### Setting the density of YPtBi (half-Heusler) through the strain along [111] under uniaxial stress

At what strain along [111] under uniaxial stress does the density of YPtBi (half-Heusler) reach 11.057 g/cm³, to within 0.007 g/cm³? This is answered with a series of PET-MAD-S 1.6+D3(BJ) calculations in UPET. The permitted settings are fixed at -2, -1, 0, +1 and +2 %, and no other values can be requested.

Starting at 0 % gives a value of 11.094 g/cm³.

At this point the result is too high. It is known that stretching a crystal usually lowers its density, so the search moves to +1 %, obtaining 11.058 g/cm³.

That is within the tolerance of the target value, and no further runs are needed.